Finding the pressure that gives ScAl2 (cubic Laves) a chosen mean nearest-neighbour distance

The target is a mean nearest-neighbour distance of 2.805 Å for ScAl2 (cubic Laves), within 0.004 Å, and the variable to adjust is the pressure. Each run was a calculation with PET-OMat-S in UPET. Only a fixed set of settings was available for the calculations, namely 0, 3, 6 and 9 GPa, so the answer has to be one of these.

At 0 GPa, the first calculation gives 2.837 Å. It is known that pressure usually brings the atoms closer together. As the result up to this point was too high, this pointed towards 3 GPa, which gave 2.807 Å. The result is within the tolerance of the target, so the search finished after two runs.